At which biaxial strain in the (001) plane would the density of HfGe2 (Cmcm) come to 10.262 g/cm³, within 0.010 g/cm³? We answered this with PBEsol runs in GPAW. The search was limited to the settings for which runs were possible, namely -1, -0.5, 0, +0.5 and +1 %.

The first run, at +0.5 %, gave 10.198 g/cm³.

The value was too low. Since stretching a crystal usually lowers its density, the next run used -0.5 %, which gave 10.328 g/cm³.

A linear estimate from the last two runs put the target near +0.01 %, so we ran at 0 %, the closest setting available. It gave 10.263 g/cm³.

This was within the tolerance, and the search ended after three runs.